## The strain along [001] under uniaxial stress needed for a target uniaxial stress in MgScNO (P4/mmm)

We want the strain along [001] under uniaxial stress at which MgScNO (P4/mmm) has a uniaxial stress of -8.20 GPa, to within 0.70 GPa. To find it we run PBEsol in Quantum ESPRESSO 7.5 at several settings. Calculations can be done at -2.4, -1.2, +1.2 and +2.4 %, and at no other setting.

We start at -1.2 % and get -3.94 GPa. Our last value was too high, and since more stretching needs more tensile stress, we know where to look next. The run at -2.4 % gives -8.47 GPa. The result lies within the tolerance, and we stop the search at this point. Interpolation between our runs puts the exact value of -8.20 GPa at roughly -2.33 %.